### The biaxial strain in the (001) plane at which CuAg2Sn (Pmm2) reaches a chosen in-plane stress

The question is which biaxial strain in the (001) plane gives CuAg2Sn (Pmm2) an in-plane stress of 0.82 GPa, to within 0.20 GPa, and it is answered by PBEsol calculations in VASP. Here the available settings are -1.6, -0.8, +0.8 and +1.6 %, and results exist for no others.

At -1.6 %, the first run gives a value of -1.69 GPa. We know that more stretching needs more tensile stress. With the value so far too low, this tells us to continue with -0.8 %, and that run yields -0.84 GPa.

Taking the last two runs as points on a straight line puts the target at roughly +0.76 %. Running at +0.8 %, as near to that as the settings allow, gives 0.90 GPa. With this result inside the tolerance, the search is finished.

The following table gathers the runs from the steps above, kept in the sequence in which they were made.

```
strain (%)	in-plane stress (GPa)
-1.6	-1.69
-0.8	-0.84
0.8	0.90
```